Picking from crystals of four elements a crystal with the right band gap

To find a crystal with a band gap of 2.1 eV (within 0.1 eV) among 14 crystals of four elements, I ran r2SCAN calculations in GPAW 26.7.0, one candidate after another. I should mention that the crystal structures were relaxed beforehand with PBE, not with the method used here.

We already have the mean atomic mass for all of them, as listed here.

| candidate | mean atomic mass (u) |
|---|---|
| Al4Ga3As6P (Cm) | 57 |
| La2SbClF2 (P4mm) | 79 |
| ScGaCu2O4 (P2/m) | 38 |
| GaInAsP (C2) | 73 |
| MnZnAlCu (P4mm) | 53 |
| CaTi2PbO6 (Pmm2) | 44 |
| Na2TaNbO6 (R3) | 42 |
| AlGa3Sb3As (P3m1) | 85 |
| Al2Ga5InN8 (Cm) | 39 |
| TaNiSi2Ge2 (F222) | 74 |
| Hf2TiMoN4 (P4mm) | 70 |
| HfMoCN (P3m1) | 75 |
| K2ZrB2O6 (R-3m) | 26 |
| Si2Ge3SnN8 (Pm) | 36 |

I chose candidates with one trend in mind: in earlier results for crystals of four elements, those with a higher mean atomic mass tend to have a smaller band gap. MnZnAlCu was calculated first and gave a band gap of 0.0 eV. That is too low, so the next candidate had a lower mean atomic mass: K2ZrB2O6, at 26 u. It gave 4.1 eV. Going by a straight line through the last two results, the target should lie at a mean atomic mass near 39 u. I chose Al2Ga5InN8 (39 u), the closest of those not yet tried, and got 2.1 eV. So this is the crystal in question, and the search ended after three runs.